Finding a target maximum zone-centre phonon frequency without LO shift among crystals of space group I4_1/amd

Among 12 crystals of space group I4_1/amd, we want one whose maximum zone-centre phonon frequency without LO shift is 281.01 cm⁻¹, within 10.00 cm⁻¹. The maximum zone-centre phonon frequency without LO shift is calculated for each candidate in turn, with PET-OMat-S in UPET 0.3.1. We already have the mean atomic mass for all candidates, as shown in the table.

```json
[
  {"candidate": "SrAg2S2", "mean atomic mass (u)": 73},
  {"candidate": "YScN2", "mean atomic mass (u)": 40},
  {"candidate": "HfNiN2", "mean atomic mass (u)": 66},
  {"candidate": "YGaN2", "mean atomic mass (u)": 47},
  {"candidate": "Sn", "mean atomic mass (u)": 119},
  {"candidate": "LuVO4", "mean atomic mass (u)": 48},
  {"candidate": "HfCdN2", "mean atomic mass (u)": 80},
  {"candidate": "TiO2", "mean atomic mass (u)": 27},
  {"candidate": "LuAgS2", "mean atomic mass (u)": 87},
  {"candidate": "Ti2N", "mean atomic mass (u)": 37},
  {"candidate": "CaHfN2", "mean atomic mass (u)": 62},
  {"candidate": "HfCuN2", "mean atomic mass (u)": 68}
]
```

Earlier work on crystals of space group I4_1/amd gives a useful rule of thumb: higher mean atomic mass, mostly lower maximum zone-centre phonon frequency without LO shift. That is what steers the next pick.

First up is HfNiN2, with a maximum zone-centre phonon frequency without LO shift of 530.24 cm⁻¹. The result is above target, so a higher mean atomic mass is called for. LuAgS2 has 87 u and comes out at 287.92 cm⁻¹. So this is the one, and the search ends here.